Finding the strain along [100] under uniaxial stress that sets the mean nearest-neighbour distance of ZrHfSi2O8 (I-4m2)

Target: a mean nearest-neighbour distance of 1.7206 Å for ZrHfSi2O8 (I-4m2), within 0.0005 Å. Setting: strain along [100] under uniaxial stress. Method: PBEsol in SIESTA 5.4.2. Calculations are available only at -1.2, 0, +1.2 and +2.4 %.

We start at 0 %. This gives 1.7170 Å. The value so far is too low. Since stretching a crystal usually moves its atoms apart, the next run uses +1.2 %. It gives 1.7187 Å. A straight line through the last two points meets the target near +2.5 %. We take +2.4 %, the nearest setting, which gives 1.7203 Å. This value is close enough to 1.7206 Å. The search is complete after three runs.